The aim is to find, among 13 crystals that contain vanadium, one with a density of 7.07 g/cm³, within 0.40 g/cm³. Candidates are calculated one at a time with LDA in Quantum ESPRESSO 7.5. Each candidate's mean atomic mass is known beforehand and shown in the table below.

```
candidate  structure  mean atomic mass (u)
TiVO4             Cm                 27.13
V2C            Fd-3m                 37.96
VPt2            Immm                147.03
HfVN2          P-6m2                 64.36
VO2         P4_2/mnm                 27.65
VW2CN2          P3m1                 76.44
V2O5            Pmmn                 25.98
V7Cu           Im-3m                 52.52
VAl3          I4/mmm                 32.97
VGe2          P6_222                 65.40
VB2           P6/mmm                 24.19
V3Pt           Pm-3n                 86.98
Ti2VC3        I4/mmm                 30.45
```

The choice is guided by earlier results for crystals that contain vanadium: those with a higher mean atomic mass mostly have a higher density.

VPt2 is the first candidate. Its density is 17.62 g/cm³. Too high. Next comes VGe2, whose mean atomic mass is lower at 65.40 u, and it gives 7.84 g/cm³. A straight line through the last two results puts the target at a mean atomic mass of about 58.97 u. Of those left, HfVN2 comes nearest (64.36 u), and it gives 11.07 g/cm³. With HfVN2, the result moved away from the target, against expectation from mean atomic mass. Other factors play a part, and the search goes on. Ti2VC3 follows, as its mean atomic mass of 30.45 u is lower and the last result was too high. The result is 5.45 g/cm³. From a linear estimate through the last two results, the target lies near a mean atomic mass of 40.22 u. The closest remaining candidate is V2C, at 37.96 u, giving 6.02 g/cm³. Drawing a straight line through the last two results points to a mean atomic mass of about 51.79 u. V7Cu, with 52.52 u, is nearest among those left and gives 7.10 g/cm³. That value lies within the tolerance, and the search among crystals ends here after six runs.